The question was which of 12 films with (110) faces has an ionisation energy of 5.474 eV, to within 0.200 eV. I calculated the ionisation energy for one candidate at a time with r2SCAN in the unnamed code. Here are the mean nearest-neighbour distances of the candidates, as known from previous calculations:

| candidate | crystal structure | film | mean nearest-neighbour distance (Å) |
|---|---|---|---|
| Bi2SeO6(110) | Ccce | 8.0 Å | 1.89 |
| KCl(110) | rock salt | 11.3 Å | 3.08 |
| Ti2GaPt2Sb(110) | I-42d | 10.7 Å | 2.55 |
| In2Ge2O7(110) | C2/m | 15.7 Å | 1.82 |
| SnSiO4(110) | C222_1 | 5.1 Å | 1.70 |
| MgVO3(110) | Cmcm | 14.0 Å | 1.79 |
| SiO2(110) | rutile | 15.0 Å | 1.73 |
| GaP(110) | zinc blende | 9.7 Å | 2.34 |
| Li2ClF(110) | P4/mmm | 7.1 Å | 2.13 |
| K2SiF6(110) | Fm-3m | 11.4 Å | 1.93 |
| Si2N2O(110) | Cmc2_1 | 14.1 Å | 1.65 |
| AgGaS2(110) | I-42d | 10.0 Å | 2.31 |

Among films with (110) faces, a larger mean nearest-neighbour distance usually goes with a lower ionisation energy, at least in earlier results. That steered which candidates I picked.

I started with SnSiO4(110), which came out at 8.611 eV.

With the result too high, I turned to GaP(110), which has a larger mean nearest-neighbour distance (2.34 Å), and obtained 5.562 eV.

So this is the crystal in question, and the search ended after two runs.